**Finding the share of Pt replaced by Ru that gives Pt (fcc) a target mean nearest-neighbour distance**

Goal: the share of Pt replaced by Ru at which Pt (fcc) has a mean nearest-neighbour distance of 2.77 Å, within 0.01 Å. Calculations with PET-OMAD-S in UPET. Only 0, 25, 50, 75 and 100 % are available as settings.

The first setting, 50 %, gives 2.70 Å. Too low. A second run at 25 % shows which way to go. It gives 2.74 Å.

A straight line through the last two runs reaches the target near 6 %. The nearest available setting is 0 %, which gives 2.77 Å. This is within tolerance, and the search ends after three runs.

The runs described above are listed below in the order they were made.

```
share replaced (%)	mean nearest-neighbour distance (Å)
50	2.70
25	2.74
0	2.77
```